### Finding the biaxial strain in the (001) plane that gives NbIrGe (Pnma) a chosen volume per atom

At which biaxial strain in the (001) plane does the volume per atom of NbIrGe (Pnma) reach 16.15 Å³ within 0.02 Å³? Determined by calculations with PBE in VASP 6.6.1. Runs are possible only at -0.75, 0, +0.75 and +1.5 %.

First run at 0 % gives 15.86 Å³. As stretching a crystal usually gives it more volume, a value that is too low points to +0.75 %. That run gives 16.00 Å³. By a straight line through the last two runs, the target lies at about +1.55 %. Run at +1.5 %, the nearest available: 16.15 Å³. That matches 16.15 Å³ within tolerance, and the search stops here, after three runs.